**TiSn2SeS5 (P3m1): finding the strain along [0001] under uniaxial stress that gives the wanted volume per atom**

At which strain along [0001] under uniaxial stress does the volume per atom of TiSn2SeS5 (P3m1) reach 22.18 Å³, within 0.02 Å³? I answered this with MACE-MPA-0+D3(BJ) calculations in MACE. Runs are possible at 0, +0.75, +1.5 and +2.25 % and at no other settings.

I started at +0.75 %, which gives 21.88 Å³. The result so far is too low. Since stretching a crystal usually gives it more volume, I moved to +1.5 %, which gives 22.03 Å³.

Drawing a straight line through the last two results puts the target near +2.25 %. So next is +2.25 %, giving 22.17 Å³. This meets the target of 22.18 Å³ within the tolerance, and I stopped after three runs.